Finding the strain along [010] under uniaxial stress that gives AlGaAsP (Pm) a chosen band gap

Here we look for the strain along [010] under uniaxial stress at which the band gap of AlGaAsP (Pm) equals 1.03 eV, within 0.02 eV, based on optB88-vdW calculations in SIESTA. Before these calculations, all structures had been relaxed with PBEsol. Runs are available only at the following settings: -4.5, -3, -1.5 and 0 %.

The first calculation is done at 0 % and comes out at 1.31 eV. Since the first value, taken at one end of the available settings, was too high, the remaining candidates all lie on a single side. Next comes -1.5 %, and it gives 1.17 eV. Drawing a straight line through the last two results puts the target near -3.0 %. The closest setting on offer is -3 %, and it gives 1.02 eV. The result lies within the tolerance, and the search is finished.